Searching crystals that contain magnesium for a wanted formation energy

This entry follows a search through 14 crystals that contain magnesium for a formation energy of -1.6054 eV/atom, within 0.1000 eV/atom. Each candidate is calculated in turn with MACE-MPA-0, using MACE.

Earlier calculations have already provided the mean nearest-neighbour distance for all candidates. They are:

| candidate | structure | mean nearest-neighbour distance (Å) |
|---|---|---|
| Mg4CoNi | C222 | 2.6478 |
| MgSi2GeN4 | I-4 | 1.8817 |
| MgZnSe2 | P3m1 | 2.5304 |
| MgH2SeO5 | C2/c | 1.4877 |
| MgRu2 | cubic Laves | 2.7203 |
| Mg2SiSnN4 | Ama2 | 1.8855 |
| CaMgAl4O8 | F-43m | 1.9617 |
| MgTi2O4 | Cmcm | 2.0495 |
| NaMg14V | P-6m2 | 3.1118 |
| Mg4SiSnO8 | P2/m | 1.9591 |
| MgZnSi2O6 | C2/c | 1.7131 |
| Mg2ZnHgTe3Se | Aem2 | 2.6721 |
| Mg2Zn2TeS3 | Amm2 | 2.4512 |
| Ca2Mg4Bi3As | Cm | 2.8955 |

Since earlier results for crystals that contain magnesium show a larger mean nearest-neighbour distance mostly going with a higher formation energy, the search follows that pattern when choosing candidates. First up is CaMgAl4O8. Its formation energy comes out at -3.0797 eV/atom. Since that is too low, we pick Mg4CoNi, whose mean nearest-neighbour distance is larger at 2.6478 Å. Its result is -0.0545 eV/atom. The last two results, joined by a straight line, point to a mean nearest-neighbour distance near 2.2961 Å. Of the remaining crystals, Mg2Zn2TeS3 fits best (2.4512 Å). Its result is -0.9432 eV/atom. The result is above the target, so the next candidate should have a smaller mean nearest-neighbour distance. MgTi2O4, with 2.0495 Å, comes out at -2.9500 eV/atom. We stopped here without finding a suitable crystal. Judging by the data collected and the rule that guided the choices, a mean nearest-neighbour distance from 2.0495 Å to 2.4512 Å is what's needed. None of the candidates not yet computed sits in that window. The best we got was -0.9432 eV/atom, for Mg2Zn2TeS3.